Of 11 crystals of space group R3m, one is sought whose maximum zone-centre phonon frequency without LO shift comes to 733 cm⁻¹, within 10 cm⁻¹. Each candidate is calculated in turn with PBEsol in the unnamed code. From earlier calculations, the candidates have the following values of bulk modulus:

```
candidate,bulk modulus (GPa)
Mg2Cd2TeSe3,46.04
Zn3Hg2SeS4,66.35
CuGePS,88.40
Cd2PCl,32.98
AlGa3InP5,80.49
Rb4CdAsP,14.87
ZnInAsTe,52.31
In2SbP,51.50
ZrVC,166.89
AlInCdO4,161.32
Ti7VC4,146.87
```

For crystals of space group R3m, earlier results link a higher bulk modulus to a higher maximum zone-centre phonon frequency without LO shift in most cases. The choice of the next candidate follows this trend. The calculation for Rb4CdAsP comes first and yields 330 cm⁻¹. The result is too low. A crystal with a higher bulk modulus follows, Ti7VC4 at 146.87 GPa, and gives 739 cm⁻¹. Its result meets the target of 733 cm⁻¹ within the tolerance, and the search among the crystals ends.